The search covers 9 films that contain manganese, and ends when a candidate with a net spin moment per atom of 1.94 μB, within 0.05 μB, is found. Each r2SCAN+rVV10 calculation is done in VASP. The crystal structures were relaxed beforehand with PBEsol.

Earlier calculations give the following density of states near the Fermi level for the candidates:

| candidate | crystal structure | film | DOS within 0.2 eV of the Fermi level (states/eV per atom) |
|---|---|---|---|
| MnNi2Sn(110) | Heusler | 8.4 Å | 0.6 |
| MnAlFe2(110) | Heusler | 4.0 Å | 0.8 |
| MnFeCoNi(110) | Pmm2 | 4.0 Å | 0.7 |
| MnCo2Sb(110) | Heusler | 6.3 Å | 0.6 |
| MnFeNi(110) | I4mm | 5.2 Å | 0.6 |
| MnRh(110) | CsCl type | 12.7 Å | 0.8 |
| MnNi2Sb(110) | Heusler | 4.2 Å | 0.6 |
| CaMnSi(100) | P4/nmm | 9.7 Å | 0.6 |
| MnSi(001) | P2_13 | 8.9 Å | 0.6 |

Candidates are picked using a trend seen in earlier results for films that contain manganese, where a higher density of states near the Fermi level mostly goes with a larger net spin moment per atom.

Starting with MnNi2Sn(110), the result is 1.15 μB.

This is too low, so a crystal with a higher density of states near the Fermi level is tried next: MnAlFe2(110), whose density of states near the Fermi level is 0.8 states/eV per atom. It gives 1.95 μB.

That matches the target of 1.94 μB, and the search stops after two runs.